The aim is to find the share of Ga replaced by Sn at which the lattice parameter a of Ga2O3 (C2/m) reaches 12.83 Å, within 0.02 Å, using PET-OMat-S calculations in UPET 0.3.1. At present, the calculations can be carried out at 0, 8.33, 12.5 and 25 % only.

The search begins at 12.5 %, which gives 12.64 Å.

Since the value is too low and a single run gives no direction, 0 % is tried next, with a result of 12.50 Å.

From the last two runs, a straight line puts the target at about 29.5 %. Closest to that is 25 %, with a result of 12.82 Å.

With this result inside the tolerance, no further runs are needed.